At which biaxial strain in the (0001) plane does the band gap of Ba3Nb2ZnO9 (P-3m1) come to 2.998 eV, within 0.010 eV? We answer this with calculations using PBE in the unnamed code. We restrict the calculations to the settings -2.4, -1.2, 0, +1.2 and +2.4 %, since the setup admits no others.

We start at 0 % and obtain 2.922 eV. We are below the target and do not yet know the direction, so we probe +2.4 %. The result is 2.771 eV. A straight line through the last two runs reaches the target at about -1.2 %. The nearest available setting is -1.2 %, and it gives 2.966 eV. Since the last step helps but does not reach the target, we move on to -2.4 % and find 2.993 eV. That meets the tolerance, so no further run is needed.